### Searching point defects in crystals that contain vanadium for a target change in volume per atom

Which of 10 point defects in crystals that contain vanadium has a change in volume per atom of 0.51 %, to within 0.10 %? Calculations with HSE06 in the unnamed plane-wave code, one candidate at a time, answer this.

Earlier calculations give the following distances to the site's neighbours for the candidates.

\begin{tabular}{lrrr}
\hline
candidate & crystal structure & defect & mean distance to neighbours (Å) \\
\hline
V3Ni & Pm-3n & Mo-doped, cell of 32 atoms & 2.706 \\
TaV2 & cubic Laves & Ti-doped, cell of 24 atoms & 2.582 \\
VPt3 & Cu3Au type & Ag-doped, cell of 32 atoms & 2.780 \\
V3Ir & Pm-3n & 12.5\% Pt & 2.663 \\
Ta2VO6 & P4\_2/mnm & Bi-doped, cell of 36 atoms & 2.269 \\
LuVO4 & I4\_1/amd & 4.17\% P & 2.105 \\
YVO4 & I4\_1/a & Ta-doped, cell of 24 atoms & 1.858 \\
V3Pd & Pm-3n & 4.17\% Mo & 2.785 \\
Mg2VO3 & Immm & S-doped, cell of 36 atoms & 2.306 \\
V2AuPdS4 & P-3m1 & Mn-doped, cell of 32 atoms & 2.281 \\
\hline
\end{tabular}

In earlier work on point defects in crystals that contain vanadium, the change in volume per atom has generally been smaller where the distance to the site's neighbours is larger, so we pick candidates with that in mind.

A first calculation, for S-doped Mg2VO3, yields a change in volume per atom of 4.49 %. This is above the target, so we move to a crystal with a larger distance to the site's neighbours, namely V3Pd with 4.17% Mo (2.785 Å), which gives 0.49 %. That makes this the crystal we were after, and the search is complete.